Search for the pressure that gives Hf2Nb (P-3m1) a target lattice parameter c

Target: a lattice parameter c of 14.5035 Å for Hf2Nb (P-3m1), within 0.0040 Å, reached by adjusting the pressure. Each run is a MACE-MPA-0 calculation in MACE 0.3.16. Runs are restricted to the settings 0, 1, 2 and 4 GPa.

A first run at 0 GPa gives 14.5417 Å. The value so far is too high. Since pressure usually shortens the lattice parameters, 2 GPa was run next. It gave 14.5044 Å. This is within the tolerance of the target, and the search ends.